In this example we had 15 crystals of space group R3m and wanted to find one with a minimum direct gap of 0.54 eV, within 0.09 eV. We calculated the minimum direct gap with r2SCAN in the unnamed code, one candidate at a time.

Earlier calculations had given us the volume per atom for each candidate. The table below lists them.

| candidate | volume per atom (Å³) |
|---|---|
| Al2InB2N5 | 9.55 |
| Ga3B2As5 | 19.05 |
| ZnGaTlO4 | 12.22 |
| Tl3AsSe3 | 30.14 |
| GaCdSbSe | 28.84 |
| Ge2SnN4 | 11.03 |
| Mg2Cd2TeS3 | 26.24 |
| YAlGa2N4 | 10.39 |
| K2HN | 20.52 |
| ZnBe3Te2S2 | 19.77 |
| ZnAlPS | 20.04 |
| Ti2AlPd2P | 16.95 |
| ScAl2B2N5 | 9.35 |
| SrZrO2 | 19.15 |
| HgCdTe2 | 35.38 |

We used a trend seen in earlier results for crystals of space group R3m: those with a larger volume per atom mostly had a smaller minimum direct gap. This guided which candidate we picked.

As the first candidate we took ZnGaTlO4. The result was 0.87 eV. Since the value was too high, the next candidate needed a larger volume per atom. We took Ti2AlPd2P (16.95 Å³), which gave 0.72 eV. A straight line through the last two results put the target at a volume per atom of about 22.63 Å³. Of the candidates left, K2HN came nearest (20.52 Å³), and it gave 1.33 eV. Here the rule of thumb failed: the result for K2HN was further from the target than before. Other things besides the volume per atom played a part, so we went on. We were above the target. Following the rule of thumb, we tried GaCdSbSe, whose volume per atom of 28.84 Å³ is larger. The result was 0.57 eV. Since this matched the target of 0.54 eV closely enough, we had found the crystal we wanted.